The aim was to find the share of Pt replaced by Pd for which the transverse speed of sound of Pt (fcc) equals 1.53 km/s within 0.02 km/s. All runs used MACE-MPA-0 in MACE 0.3.16. Calculations are available only at the following settings: 0, 25, 50, 75 and 100 %.

At 75 %, the calculation gives 2.01 km/s. As the result lies above the target and a single run does not indicate which way to proceed, we tried 25 %, which gives 1.76 km/s. The previous change moved the value toward the target without reaching it. Proceeding further, to 0 %, yields 1.54 km/s. The result is within the tolerance, so no further runs were required.